This search covers 12 crystals that contain calcium. The aim is a formation energy of -1.57 eV/atom, within 0.08 eV/atom, calculated with SCAN in VASP, one crystal after another. The table lists the volume per atom of every candidate, taken from earlier calculations.

| candidate | volume per atom (Å³) |
|---|---|
| Sr2CaTe3 (P-3m1) | 35.9 |
| Sr2CaS3 (P-3m1) | 26.0 |
| CsCaF3 (cubic perovskite) | 18.3 |
| Ca2TiSnO6 (P4/mmm) | 12.2 |
| CaHCl (P6_3/mmc) | 17.0 |
| Ca2BiI (P3m1) | 39.9 |
| Ca2HfTiO6 (P4/mmm) | 12.5 |
| Ca2AsI (P3m1) | 34.3 |
| Ca2SbI (P3m1) | 39.1 |
| Ca2PI (P3m1) | 32.8 |
| Ca2TaBiO6 (C2/m) | 13.9 |
| CaTiO3 (cubic perovskite) | 11.5 |

Among crystals that contain calcium, a larger volume per atom mostly goes with a higher formation energy, according to earlier results. The search uses this to pick candidates.

The calculation for CaHCl, our first pick, gives -1.68 eV/atom.

That is too low, so we move to a crystal with a larger volume per atom: CsCaF3, at 18.3 Å³. It gives -3.77 eV/atom.

The value for CsCaF3 drifts away from the target. The volume per atom guides the search only in part, and we proceed. We need a higher value and turn to Ca2BiI, with a larger volume per atom of 39.9 Å³. It returns -1.31 eV/atom.

The linear estimate from the last two results points to a volume per atom near 37.6 Å³. The closest remaining candidate is Ca2SbI, at 39.1 Å³. Result: -1.43 eV/atom.

Too high. We pick Ca2AsI with a smaller volume per atom of 34.3 Å³ and obtain -1.60 eV/atom.

That matches -1.57 eV/atom, and the search ends with this crystal after five runs.